# Finding the share of Ga replaced by In that gives AlGa3P4 (Pmm2) a chosen band gap

Using PBE in ABINIT 10.8.3, we search for the share of Ga replaced by In at which the band gap of AlGa3P4 (Pmm2) equals 1.54 eV, give or take 0.03 eV. Calculations are available only at 0, 33.3, 50, 83.3 and 100 %, so the answer has to be one of these settings.

At 83.3 %, the starting point, the result is 1.03 eV. This is too low, and a single run does not tell us which way to move, so a second run is made at 100 %. It gives 0.95 eV.

That moved us away from the target, so we go to the other side, to 50 %, and obtain 1.35 eV. From a straight line through the two latest points, the target should lie at roughly 26 %. A run at 33.3 %, the nearest setting to this, yields 1.55 eV. The result is therefore acceptable and no further runs are needed.